### Finding the pressure that gives Ti5Te4 (I4/m) a chosen density

What pressure gives Ti5Te4 (I4/m) a density of 6.51 g/cm³, within 0.01 g/cm³? r2SCAN calculations in VASP 6.6.1 provide the answer. Calculations are available only at 0, 0.5, 1 and 1.5 GPa.

A first run at 0 GPa yields 6.37 g/cm³. So far the result is too low, and pressure raises the density. The search therefore continues with 1 GPa, giving 6.46 g/cm³. By a straight line through the last two points the target lies at about 1.56 GPa. The run at 1.5 GPa, nearest to it, gives 6.51 g/cm³. This meets the target of 6.51 g/cm³ within the tolerance after three runs.